The task: find the biaxial strain in the (0001) plane at which BeO (wurtzite) has a band gap of 9.637 eV, within 0.010 eV. We use HSE06@PBE in GPAW for each run. The geometry of each crystal was relaxed earlier, using PBEsol. Keep the available settings in mind. They are -1.5, -1, -0.5 and 0 %, and nothing in between.

Our first setting is -1.5 %. It gives 9.756 eV.

The first run sat at one end of the settings, and the value was too high. There is nowhere to go but the other way. So the next run uses -1 %, which gives 9.695 eV.

Using a straight line through the last two runs, we expect the target near -0.52 %. The closest setting is -0.5 %, and it gives 9.630 eV.

That falls within the tolerance. We are done after three runs.